In this part we want to find the strain along [0001] under uniaxial stress at which the mean nearest-neighbour distance of MoP (WC type) reaches 2.4427 Å, within 0.0006 Å. To answer this we ran calculations with PBEsol in CP2K 2026.2. Our choice was restricted to the settings we could actually run, which were -2.4, -1.6, -0.8 and 0 %.

We started at 0 % and got 2.4475 Å. Since stretching a crystal usually moves its atoms apart and our value was too high, it made sense to try -1.6 % next. That run gave 2.4387 Å. From a straight line through the last two runs we expect the target at about -0.87 %. The nearest setting is -0.8 %, giving 2.4430 Å. We stopped here, since this result is within the tolerance. In total the search took three runs.